Calculations with MACE-MPA-0 in MACE are used to answer one question: at which share of Br replaced by I does CsCdBr3 (cubic perovskite) reach a maximum zone-centre vibration frequency of 169.82 cm⁻¹, within 2.00 cm⁻¹? Runs can only be made at 0, 33.3, 66.7, 83.3 and 100 %.

The first run, at 83.3 %, gives 133.72 cm⁻¹. Too low. Since one run gives no direction, the next run is at 100 %, and it yields 128.21 cm⁻¹. That step took us away from the target. We turn around and try 33.3 %, obtaining 153.88 cm⁻¹. Still short of the target, we push on in the same direction. At 0 % the value is 171.21 cm⁻¹. We are now within the tolerance, and the search is complete.